# TaNbN (P31m): search over share of N replaced by C for a target mean nearest-neighbour distance

Using PBEsol in VASP 6.6.1, I vary the share of N replaced by C until the mean nearest-neighbour distance of TaNbN (P31m) is 2.140 Å to within 0.001 Å. For this, I am restricted to runs at 0, 33.3, 66.7 and 100 %.

Starting at 33.3 %, I get 2.151 Å.

The value is above the target. To find out which way to move, I ran 0 %, which gives 2.140 Å.

Close enough to 2.140 Å. Search done.